The question is at which biaxial strain in the (001) plane the volume per atom of LuScTa2O8 (C2) reaches 11.32 Å³, within 0.02 Å³. This is answered by calculations with MACE-MPA-0 in MACE. Calculations can be carried out at -3, -2, -1 and 0 % only.

The first run, at 0 %, gives 11.68 Å³. The value so far is too high. Since stretching a crystal usually gives it more volume, the next run uses -1 %, which gives 11.55 Å³. A straight line through the last two runs reaches the target at about -2.8 %. The nearest available setting is -3 %, which gives 11.32 Å³. With this, the tolerance is satisfied and the search was stopped.